This search looks for the pressure that brings the lattice parameter a of In2Pd3PCl (R3m) to 5.6032 Å within 0.0080 Å. All runs use PBEsol in VASP. Runs are possible at 0, 2.5, 5 and 7.5 GPa only, so the answer has to be one of these settings.

A first run is made at 2.5 GPa and gives 5.6509 Å.

With the value too high, the choice of the next setting follows from the fact that pressure usually shortens the lattice parameters. It is 5 GPa, with a result of 5.5999 Å. This is within the tolerance, and the search ends after two runs.